Looking among crystals that contain scandium for a given density

The target is a density of 6.556 g/cm³, within 0.100 g/cm³, and the candidates are 10 crystals that contain scandium. Calculations with MACE-MPA-0 in MACE are run for one of them at a time. We already know the mean atomic mass of all candidates, as follows.

```
candidate,mean atomic mass (u)
Sc3TlN (Pm-3m),71
ScGa2InS6 (Imm2),49
Sc2AlIn2N5 (R3m),42
LaSc4InN6 (C2/m),43
ScGa5Co (P4/mmm),65
Na3ScCl6 (P2_1/c),33
Sc2Zn2AlGaO8 (Pm),32
Y3ScO6 (P3m1),41
Sc3Co2Ge3 (Cmcm),59
Sc2CoSnO6 (P-6m2),36
```

Among crystals that contain scandium, a higher mean atomic mass has mostly gone with a higher density in earlier results. We use this to decide which candidate to try.

1. We start with ScGa2InS6, which gives 3.694 g/cm³.
2. Too low. The next candidate, Sc3TlN, has a higher mean atomic mass of 71 u and gives 6.493 g/cm³.

This crystal satisfies the requirement, and we can stop after two runs.